The aim was to find the biaxial strain in the (0001) plane at which the minimum direct gap of NaTlO (P6_3mc) came to 1.538 eV, within 0.005 eV. The runs used WC in FLEUR MaX-R8.1. The calculations started from structures that had already been relaxed with PBEsol. Only a fixed set of settings was available for the simulations: -0.5, 0, +0.5 and +1 %.

The search began at 0 %, which gave 1.581 eV. Too high, and with only one point the direction was unknown. A second run at −0.5 % gave 1.613 eV.

Drawing a straight line through the two latest results suggested about +0.67 %. The nearest setting, +0.5 %, gave 1.551 eV. The result moved toward the target without reaching it, so the search continued to +1 %, which gave 1.524 eV. In the end the target of 1.538 eV was bracketed but not met. The results for the neighbouring settings +0.5 % and +1 % both fell outside the tolerance, with +0.5 % nearer at 1.551 eV. Joining them with a straight line gave an estimate of about +0.74 % for the point where the target would be reached.